Setting the density of Hf3W3C5 (Cm) by adjusting the biaxial strain in the (001) plane

The aim is to find the biaxial strain in the (001) plane giving Hf3W3C5 (Cm) a density of 14.192 g/cm³, accurate to 0.010 g/cm³. Each run is an r2SCAN calculation in the unnamed plane-wave code. The set of possible runs is fixed: 0, +0.5, +1 and +1.5 %.

We start at +0.5 %, which gives 14.102 g/cm³. So far the result is too low, and we know that stretching a crystal usually lowers its density. That points to 0 % as the next setting. It gives 14.197 g/cm³. That is close enough to the target of 14.192 g/cm³, and the search stops after two runs. Between the runs, the value would be exactly 14.192 g/cm³ at about +0.026 %, by interpolation.